Which of the crystals that contain palladium has the wanted Debye temperature?

We search 12 crystals that contain palladium for a crystal whose Debye temperature is 128 K to within 9 K. Each candidate is calculated separately with PET-MAD-S 1.6, using UPET.

The table below gives the mean nearest-neighbour distance for each candidate, taken from earlier calculations.

```
candidate,structure,mean nearest-neighbour distance (Å)
KNaPdH4,I-4m2,1.9465
YInPd,half-Heusler,2.8800
Cu2PdO4,I4_1/a,1.8752
PdPtGe,Amm2,2.5198
V3Pd2,I4/mmm,2.5761
Pd2Pb3,P-3m1,2.9295
CaPdBr6,R-3,2.5489
PdSnH6,R-3,1.7165
Pd2SiGe,Pmc2_1,2.4640
InPd7,Fm-3m,2.7922
Pd4SiGe3,Pm,2.4815
PdRuSiGe,P2_1,2.4714
```

Earlier results for crystals that contain palladium show that those with a larger mean nearest-neighbour distance mostly have a lower Debye temperature, and we use this to guide the choice.

Starting with Pd4SiGe3, we obtain 321 K. Because the last result is too high, the next choice is YInPd, a crystal with a larger mean nearest-neighbour distance (2.8800 Å). It gives 182 K. The result lies above the target, so we pick Pd2Pb3, whose mean nearest-neighbour distance of 2.9295 Å is larger. Its result is 124 K. That is within the tolerance, so the search ends with this crystal.